# The shear strain between [1-100] and [0001] required for a target mean nearest-neighbour distance of La2CoNiSe6 (R-3)

For La2CoNiSe6 (R-3), the shear strain between [1-100] and [0001] is sought at which the mean nearest-neighbour distance comes to 2.5729 Å within 0.0004 Å. The runs use PBE in VASP. Calculations are available only at the following settings: 0, +1.5, +3 and +4.5 %.

At +3 %, the first run yields 2.5701 Å. Since the value is too low and its trend unknown, a second run is made at +1.5 %. It yields 2.5729 Å. With this value inside the tolerance, the search is complete after two runs.